## Setting the biaxial strain in the (001) plane to match a wanted strain normal to the plane for Mg3Ru2 (P4_132)

We want to find the biaxial strain in the (001) plane at which Mg3Ru2 (P4_132) has a strain normal to the plane of 1.0 %, give or take 0.2 %. The runs use PET-OMAD-S in UPET. The settings available for a run are -1, -0.5, +0.5 and +1 %, and nothing in between.

At -1 %, the first calculation comes out at 1.3 %. We know that a crystal that is stretched in a plane usually gets thinner across it. With the current value too high, the workflow steps to +0.5 % and obtains -0.6 %. We now know the target falls between -1 % and +0.5 %. At -0.5 %, between the two, we get 0.5 %. The closest result is 1.3 %, from -1 %, but it is still outside the tolerance. The target 1.0 % lies between the results for the neighbouring settings -1 % and -0.5 %, and a linear estimate places it at about -0.81 %.